With PET-OMat-S in UPET, the mean nearest-neighbour distance of 9 crystals of space group P-42_1m is calculated in turn to find one within 0.03 Å of 1.99 Å. Known values of mean atomic mass for the candidates:

```
candidate  mean atomic mass (u)
ZrTiO4                    33.85
RuWO4                     58.15
NaGe5                     64.36
YAgTe2                   112.99
TaAlO4                    45.32
VAlO4                     23.65
ZrHfO4                    55.62
Ag3Se2                    96.31
HfNbO4                    55.90
```

Among crystals of space group P-42_1m, a higher mean atomic mass mostly goes with a larger mean nearest-neighbour distance, according to earlier results. The search uses this. First comes VAlO4, which gives 1.83 Å. That is too low, so a crystal with a higher mean atomic mass comes next: ZrTiO4, with 33.85 u. It gives 1.99 Å. Being close enough to 1.99 Å, this crystal ends the search.